**The minimum direct gap of GaP (zinc blende) as a function of thickness of a film with (110) faces**

The question here concerns GaP (zinc blende): for what thickness of a film with (110) faces is its minimum direct gap equal to 2.39 eV, within 0.02 eV? I address it with r2SCAN+rVV10, as implemented in the unnamed code. Calculations are available only at the following settings: 3.9, 7.8, 11.7 and 15.6 Å.

At 11.7 Å, the starting point, the result is 2.00 eV. That is too low, but from one point alone I cannot tell which direction raises it. I therefore tried 15.6 Å and obtained 1.96 eV.

Since the last change took the value further from the target, I went to the opposite side, to 3.9 Å, where the result is 2.39 eV. This meets the target of 2.39 eV within the tolerance, which concludes the search.

The following table gathers the runs described above in the order in which they were made.

```
thickness (Å)  minimum direct gap (eV)
11.7                              2.00
15.6                              1.96
3.9                               2.39
```